The question is this. At which uniaxial strain along z does the energy above the undeformed crystal of GaN (wurtzite) reach 8.7 meV/atom, within 0.6 meV/atom? Calculations with LDA in the unnamed plane-wave code will answer it. The choice of setting is limited. A run can be made at -3, -2.4, -1.8, -1.2 and -0.6 % only.

The first setting is -0.6 %. It gives 0.5 meV/atom. The current value is too low. We recall that the energy rises as the crystal is deformed further. This points to -1.8 % as the next setting, and the calculation gives 4.6 meV/atom. The direction was correct, yet the target was not reached. We continue to -2.4 %. The result is 8.3 meV/atom. The target of 8.7 meV/atom is thus met. The search required three runs.